## Finding the biaxial strain in the (001) plane at which Sr2Cu2SiGe (Pmm2) reaches a target density

Which biaxial strain in the (001) plane gives Sr2Cu2SiGe (Pmm2) a density of 5.069 g/cm³, to within 0.010 g/cm³? This is determined by calculations with PBEsol in GPAW. The available settings are -2, -1, 0, +1 and +2 %, and runs at any other setting are not possible.

The first run, at 0 %, gives 4.964 g/cm³. The search moves to -2 %, because the value is too low and stretching a crystal usually lowers its density. At -2 % the result is 5.071 g/cm³. This matches the target within tolerance. Two runs in total.